# Finding the pressure that gives Sr2MoO4 (I4/mmm) the mean nearest-neighbour distance we want

We now use UPET 0.3.1 and PET-OMAD-S to find out at what pressure the mean nearest-neighbour distance of Sr2MoO4 (I4/mmm) comes to 2.0947 Å, allowing a tolerance of 0.0020 Å. Each calculation has to use one of the settings listed here: 0, 2, 4 and 8 GPa.

We begin at 0 GPa, which gives 2.1128 Å. With the value currently too high, we can use the fact that pressure usually brings the atoms closer together. This points us to 2 GPa, which gives 2.1028 Å. Using a linear estimate based on the last two runs, the target should lie at about 3.6 GPa. We try 4 GPa, the nearest available setting, which gives 2.0935 Å. That falls within the tolerance, and the search is complete.